The question is at which biaxial strain in the (0001) plane the strain normal to the plane of SiGe6Sn3 (R3m) reaches 0.256 %, to within 0.050 %. We answer it by calculation with PBEsol in VASP. It is worth stating the constraint explicitly: the only settings available for runs are -1, -0.5, +0.5 and +1 %.

Starting at -1 %, we find 0.478 %. The value so far is too high. Since a crystal that is stretched in a plane usually gets thinner across it, the next setting should lie on the side this indicates, and so we take -0.5 %, which gives 0.235 %. This result is within the tolerance, so the search is finished.